We want to find the strain along [001] under uniaxial stress at which Si2C3 (I-4m2) has a minimum direct gap of 1.38 eV, give or take 0.01 eV. To find it, we run PBEsol calculations in Quantum ESPRESSO 7.5. The available settings are limited to -2.4, -1.2, 0, +1.2 and +2.4 %.

The first run, at +2.4 %, gives 1.56 eV. The first run already used a setting at one end of the range, and its result came out too high. That leaves only the settings on one side, so the next run uses 0 %, which gives 1.44 eV. A straight line through the last two runs reaches the target at about -1.2 %. The nearest setting available is -1.2 %, which gives 1.38 eV. The result is close enough to the target, so we are done after three runs.